Aim: find which of 9 crystals that contain cadmium has a band gap of 2.271 eV, within 0.090 eV. The band gap is calculated with mBJ in VASP, one candidate at a time. The structures used here come from a relaxation with PBE. That step came first.

The mean atomic mass is already known for each candidate:

| candidate | structure | mean atomic mass (u) |
|---|---|---|
| ZnBeCd2Se4 | Pm | 76.89 |
| Cd4TeS3 | Amm2 | 84.18 |
| Cd5SeS4 | R3m | 76.93 |
| RbCd2BO3F2 | R32 | 45.23 |
| HgCdSe2 | P3m1 | 117.74 |
| Cd4HgTe5 | Imm2 | 128.82 |
| Mg4CdO5 | Cm | 28.96 |
| MgZn2CdTe4 | Pm | 97.23 |
| CdTe | wurtzite | 120.00 |

Earlier results for crystals that contain cadmium show a trend. Those with a higher mean atomic mass mostly have a smaller band gap. This guides the choice of candidates.

1. The first candidate, RbCd2BO3F2, gives 5.287 eV.
2. Too high. So the next candidate has a higher mean atomic mass. This is CdTe, at 120.00 u. Result: 1.712 eV.
3. A straight line through the last two results puts the target at a mean atomic mass of about 108.31 u. Closest among those left is HgCdSe2 (117.74 u), which gives 0.750 eV.
4. The result for HgCdSe2 moved away from the target. This goes against the rule of thumb. So the mean atomic mass is not all that counts. The search goes on. A value below the target calls for a lower mean atomic mass. The choice is ZnBeCd2Se4, whose mean atomic mass is 76.89 u, and its result is 2.184 eV.

The result is within the tolerance. This crystal is the answer. The search took four runs.